Runs at different values of the biaxial strain in the (11-20) plane were performed with PET-OMAD-S in UPET 0.3.1 in order to bring the strain normal to the plane of ZrNb2MoN4 (P-3m1) to -0.7 %, within 0.2 %. The settings accessible to the calculations are restricted to -2, -1, +1 and +2 %.

At -2 %, a value of 1.8 % is obtained. It is known that a crystal that is stretched in a plane usually gets thinner across it. With the value so far too high, -1 % was therefore calculated next, giving 0.9 %. The straight line through the two latest values crosses the target at roughly +0.8 %. Accordingly, +1 % is chosen as the nearest available setting, and -0.7 % is obtained. Since the deviation from -0.7 % is within the tolerance, this setting was accepted and the search was terminated after three runs.

For reference, the full sequence of runs is provided in the table that follows.

| strain (%) | normal strain (%) |
|---|---|
| -2 | 1.8 |
| -1 | 0.9 |
| 1 | -0.7 |